**Screening crystals of space group P-62m for a given maximum zone-centre phonon frequency without LO shift**

Among 8 crystals of space group P-62m, we look for one with a maximum zone-centre phonon frequency without LO shift of 397.54 cm⁻¹, within 9.00 cm⁻¹. Each candidate is calculated in turn with PBEsol in VASP. Known from earlier work, the bulk modulus of each candidate is shown below.

| candidate | bulk modulus (GPa) |
|---|---|
| NbWSi | 246 |
| NaSrSb | 31 |
| Zr3Al3Cu2Pd | 138 |
| Mg2Ge | 56 |
| NiRu2 | 308 |
| Ti3Co3Si2Ge | 196 |
| BaNaP | 36 |
| CaCuP | 85 |

Within crystals of space group P-62m, earlier results link a higher bulk modulus to a higher maximum zone-centre phonon frequency without LO shift in most cases. This points the search to the next candidate.

Starting with NaSrSb, we obtain a maximum zone-centre phonon frequency without LO shift of 200.81 cm⁻¹.

The result is below the target. We turn to NbWSi, whose bulk modulus is higher at 246 GPa, and obtain 486.65 cm⁻¹.

Based on a straight line through the last two values, the target lies at a bulk modulus of approximately 179 GPa. The closest candidate not yet calculated is Ti3Co3Si2Ge, at 196 GPa, and its result is 438.87 cm⁻¹.

The last two results, joined by a straight line, reach the target at a bulk modulus of about 153 GPa. Next comes Zr3Al3Cu2Pd, the closest left at 138 GPa, which gives 348.28 cm⁻¹.

No crystal meeting the condition was found in four runs. Taken together with the guiding rule, the results narrow the wanted bulk modulus to the interval between 138 GPa and 196 GPa. The untried candidates all lie outside it, so the search ends. The closest value obtained was 438.87 cm⁻¹, for Ti3Co3Si2Ge.